The aim is a Fermi velocity of 9.07 ×10⁵ m/s for TaNbCN (P4/mmm), within 0.02 ×10⁵ m/s, and the biaxial strain in the (001) plane needed for it is determined by calculation (r2SCAN, GPAW). The runs are limited to -2.4, -1.2, 0, +1.2 and +2.4 %, and no other settings can be calculated.

A first run was made at 0 %, giving 8.92 ×10⁵ m/s. The result is too low. Since one run does not show which way to go, a second run was made at -1.2 %, giving 9.07 ×10⁵ m/s. This agrees with the target of 9.07 ×10⁵ m/s within the tolerance. The search is therefore completed, after two runs.